The aim of this numerical experiment is to find, among 8 crystals of space group P-3m1, one whose effective electron mass is 0.366 mₑ within 0.009 mₑ. The effective electron mass is calculated with PW91 in SIESTA, one candidate at a time.

Values of the minimum direct gap from earlier calculations are available for all candidates and are listed below.

```
candidate,minimum direct gap (eV)
KAgBr2,2.5
Y2InN3,1.9
CsAgCl2,2.8
Mg3P2,1.7
KAgCl2,2.8
RbAgCl2,2.7
K5LiF6,6.0
Na5LiF6,6.2
```

Among crystals of space group P-3m1, a larger minimum direct gap has in earlier results mostly gone together with a larger effective electron mass. The search uses this to decide which candidate to try.

We begin with KAgCl2, and the calculation gives 0.392 mₑ. To bring the value down toward the target, a crystal with a smaller minimum direct gap is chosen next: KAgBr2, at 2.5 eV, which gives 0.305 mₑ. The straight line through the last two results hits the target near 2.7 eV in minimum direct gap. Of the crystals left, RbAgCl2 is nearest, with 2.7 eV. It comes out at 0.372 mₑ. This lies within the tolerance around the target of 0.366 mₑ, so this crystal is the one sought, found after three runs.